We have been working through 13 crystals that contain tantalum to find one with a shear modulus of 101 GPa, within 4 GPa, by calculating the shear modulus of each candidate in turn with PET-MAD-S 1.6 in UPET 0.3.1. The formation energy of each candidate is known from earlier calculations and is listed in the table below.

```
candidate     structure  formation energy (eV/atom)
TaWMo2C4          P-6m2                     -0.1384
TaNbC2           P4/mmm                     -0.7160
ZrTa5CN5           P3m1                     -1.2566
HfTaSi2          P2_1/m                     -0.6813
TaNbRe2            P2/m                     -0.1954
TaNb2C3            Immm                     -0.7129
Ta2NbN3           P-62c                     -1.2971
TaWMoN3              R3                     -0.6502
Hf3TaSiC           Aem2                     -0.4637
Ti4Ta2WMoSi8       Amm2                     -0.3296
Ta4As3P              C2                     -0.7184
TaW2CN2           P-6m2                     -0.5863
Ta2Nb2N5             Cm                     -1.2792
```

Within crystals that contain tantalum, earlier results show the formation energy and the shear modulus moving in opposite directions for the most part, with a higher formation energy mostly meaning a lower shear modulus, and this informed the order of the search.

Our starting point was Ta2NbN3, for which the calculation gave 169 GPa. The result was too high. We therefore chose a candidate with a higher formation energy, TaW2CN2 with -0.5863 eV/atom, and obtained 170 GPa. Contrary to the trend we had relied on, TaW2CN2 moved the result away from the target, which tells us that more than the formation energy is at work. We went on with the search. Since the value lay above the target, the next candidate was TaWMo2C4, which has a higher formation energy of -0.1384 eV/atom, and its calculation returned 75 GPa. Drawing a straight line through the two most recent results points to a formation energy of roughly -0.2610 eV/atom. Among the candidates left, TaNbRe2 lies closest, at -0.1954 eV/atom, and its calculation returned 79 GPa. That was lower than wanted, so the search continued with Hf3TaSiC, which has a lower formation energy at -0.4637 eV/atom. Its result was 104 GPa. The search therefore stopped with this crystal as the one being looked for.